EuZnSi (Immm): setting the density of states near the Fermi level by adjusting the biaxial strain in the (100) plane

To find the biaxial strain in the (100) plane at which EuZnSi (Immm) has a density of states near the Fermi level of 1.753 states/eV per atom (within 0.005 states/eV per atom), I did a series of PBEsol runs with VASP 6.6.1. We can run at -1.6, -0.8, 0, +0.8 and +1.6 %, but not at anything in between or beyond those.

To begin with I did a run at 0 % and got 1.710 states/eV per atom. Since the result is below the target and one run says nothing about the direction, I ran a second calculation at -1.6 %, which came to 1.647 states/eV per atom. Going by a straight line through the two most recent runs, the target should lie near +1.09 %. I used the nearest available setting, +0.8 %, which gave 1.736 states/eV per atom. Fitting a straight line to the last two runs points to about +1.26 %. The run at +1.6 %, as close to that as the settings allow, gave 1.754 states/eV per atom. That falls within the tolerance, so no further runs were needed.

Below is a summary of each run mentioned above, kept in the order I ran them.

| strain (%) | DOS within 0.2 eV of the Fermi level (states/eV per atom) |
|---|---|
| 0 | 1.710 |
| -1.6 | 1.647 |
| 0.8 | 1.736 |
| 1.6 | 1.754 |